Using MACE-MPA-0 in MACE, we searched for the biaxial strain in the (10-10) plane at which the mean nearest-neighbour distance of LaYSc2O6 (P-3m1) came to 2.1385 Å, within 0.0009 Å. Calculations could be done only for the settings 0, +1, +2 and +3 %, and no values between or beyond these were available.

At 0 %, the first calculation gave 2.1266 Å.

At this point the value was too low. From physics, stretching a crystal usually moves its atoms apart. Following this, +1 % was run next and gave 2.1321 Å.

A straight line through the last two runs reached the target at about +2.2 %. The nearest available setting was +2 %, which gave 2.1379 Å.

Since this lay within the tolerance, no further runs were needed, and three runs had been made in total.

Every calculation mentioned so far is shown in the table below, listed in the order in which it was run.

```
strain (%)  mean nearest-neighbour distance (Å)
0                                        2.1266
1                                        2.1321
2                                        2.1379
```